**Selecting from crystals of space group I-4 by band gap**

Which of 12 crystals of space group I-4 reaches a band gap of 1.55 eV, within 0.30 eV? To answer this, the band gap is computed with PBE in Quantum ESPRESSO for one candidate at a time. A prior relaxation with PBEsol provided the crystal structures on which these calculations are based. Already known for every candidate, the mean atomic mass is given in the following table.

```
candidate	mean atomic mass (u)
ScPO4	23.32
VAg4O4	60.71
BPO4	17.63
BAsO4	24.95
Ga2CdSe4	81.11
BNO4	14.80
AlNO4	17.50
BeSO4	17.51
Cd4HgS5	81.05
GaInCu2S4	54.98
Cd4HgSe5	104.51
HfGe5N8	46.69
```

Since, among crystals of space group I-4, the band gap has mostly been smaller where the mean atomic mass is higher, the workflow takes this into account when choosing the next candidate.

The first candidate is VAg4O4, whose band gap comes out as 0.00 eV. With the last result too low, HfGe5N8 is chosen next for its lower mean atomic mass of 46.69 u. Its calculation gives 1.53 eV. The result matches the target of 1.55 eV within the tolerance, so the search stops with this crystal.